# Which biaxial strain in the (0001) plane gives Al2InN3 (P3m1) the wanted minimum direct gap

At what biaxial strain in the (0001) plane does the minimum direct gap of Al2InN3 (P3m1) reach 0.97 eV, within 0.02 eV? Calculations with WC in FLEUR answer the question. The crystal structures were relaxed beforehand with PBEsol. Runs were possible at a fixed set of values, namely -4.5, -3, -1.5 and 0 %.

At 0 %, the first calculation yields 1.15 eV. The first result, from an end of the range, was too high. All remaining settings lie on one side of it. The next choice is −1.5 %. That run returns 1.08 eV.

By a linear estimate, the target lies near −3.9 %. The next run uses the closest setting, −4.5 %. It returns 0.82 eV. The last two runs define a straight line. It hits the target at roughly −2.8 %. At −3 %, the nearest setting, the value is 0.97 eV. It lies within the tolerance of the target. No further run is needed.